This entry records a search for the biaxial strain in the (100) plane at which GaPb2SbO6 (P4/mmm) attains an in-plane stress of -3.0 GPa to within 0.6 GPa, using PBE in VASP. For this question the available runs cover -2, -1, +1 and +2 % only.

The opening run is made at +2 % and comes out at 4.9 GPa. So far the result is too high. It is known that more stretching needs more tensile stress, so -1 % is the natural next step, and it gives -2.9 GPa. This result lies within the tolerance, and the search ends.